## Which of the crystals of two elements reaches the wanted volume per atom

Task: among 9 crystals of two elements, find one whose volume per atom is 17.161 Å³, within 0.900 Å³. The volume per atom comes from PBEsol+SOC calculations in the unnamed plane-wave code, done one at a time. The mean atomic mass is already known for every candidate:

```
candidate     structure  mean atomic mass (u)
GaN            wurtzite                  41.9
TlBr          rock salt                 142.1
SrO           rock salt                  51.8
GaP         zinc blende                  50.3
TiRu          CsCl type                  74.5
YCu           CsCl type                  76.2
CaF2           fluorite                  26.0
KI            rock salt                  83.0
Li2Se      antifluorite                  31.0
```

For crystals of two elements, earlier results show that the volume per atom is mostly larger where the mean atomic mass is higher. This helps in choosing which candidate to try. CaF2 is calculated first. The result is 13.274 Å³. The result is below the target. A crystal with a higher mean atomic mass is next, GaN at 41.9 u, and it gives 11.371 Å³. The value for GaN moved the wrong way. The rule of thumb based on the mean atomic mass is only a guide, and the search continues. Since the value is too low, SrO is chosen next for its higher mean atomic mass, 51.8 u. It gives 16.806 Å³. That matches the target of 17.161 Å³, so this is the crystal sought. The search stops here.